### How to set the biaxial strain in the (11-20) plane so that La2SO2 (P-3m1) reaches a chosen density

We want the biaxial strain in the (11-20) plane at which La2SO2 (P-3m1) has a density of 5.670 g/cm³, give or take 0.010 g/cm³. The runs below use optB88-vdW in CP2K. You can't pick an arbitrary value here. Runs are possible only at -1.2, 0, +1.2 and +2.4 %.

I started at -1.2 %, which gives 5.739 g/cm³.

At this point the result is too high. The physics helps here: stretching a crystal usually lowers its density. So +1.2 % is the sensible next step, and it returns 5.589 g/cm³.

A linear estimate from the last two runs says about -0.1 %. So the next run is at 0 %, the nearest available, giving 5.664 g/cm³.

The result is within the tolerance around the target, which ends the search after three runs.